**Tuning the ionisation energy of Ge (diamond) by thickness of a hydrogen-capped film with (311) faces**

This section locates, by PBE calculations in CP2K, the thickness of a hydrogen-capped film with (311) faces for which the ionisation energy of Ge (diamond) equals 4.76 eV within 0.04 eV. Calculations are available only at 3.5, 5.2, 7 and 8.7 Å.

The first run, at 5.2 Å, gives 5.15 eV. A single run leaves the direction open, and the value is above the target. We therefore calculate at 3.5 Å as well and obtain 5.48 eV.

The last step went the wrong way, so we try 7 Å on the other side. This gives 4.90 eV. Since the last step approached the target without reaching it, we go further, to 8.7 Å, and obtain 4.75 eV. With this, the search for 4.76 eV is complete after four runs.

The table below lists every run described above, in chronological order.

| thickness (Å) | ionisation energy (eV) |
|---|---|
| 5.2 | 5.15 |
| 3.5 | 5.48 |
| 7 | 4.90 |
| 8.7 | 4.75 |